Picking out one of the crystals that contain cadmium by its phonon-limited electron mobility at 300 K

Using Quantum ESPRESSO 7.5 with PBEsol, I went through 9 crystals that contain cadmium one at a time to find one with a phonon-limited electron mobility at 300 K of 1273.2 cm²/(V s), within 20.0 cm²/(V s). Mobilities combine HSE06 bands (VASP) with GGA electron–phonon couplings (Quantum ESPRESSO).

Here is the effective electron mass for each candidate, taken from earlier calculations.

| candidate | structure | electron mass (mₑ) |
|---|---|---|
| CdS | wurtzite | 0.12 |
| CdTe | zinc blende | 0.05 |
| MgCdSe2 | R-3m | 0.23 |
| CdZnS2 | P-4m2 | 0.14 |
| MgCdSeS | R3m | 0.15 |
| CdSe | wurtzite | 0.05 |
| MgCdSe2 | P3m1 | 0.12 |
| ZnCdSe2 | P-4m2 | 0.07 |
| Cd2SeS | P-4m2 | 0.07 |

Past results on crystals that contain cadmium point one way. A larger effective electron mass usually comes with a lower phonon-limited electron mobility at 300 K, and that helps decide what to try. I started with MgCdSe2 (R-3m), which gives a phonon-limited electron mobility at 300 K of 165.6 cm²/(V s). The result is below the target, so the next candidate should have a smaller effective electron mass. CdTe has 0.05 mₑ and comes out at 1282.6 cm²/(V s). This crystal fits the target of 1273.2 cm²/(V s). The search ends here.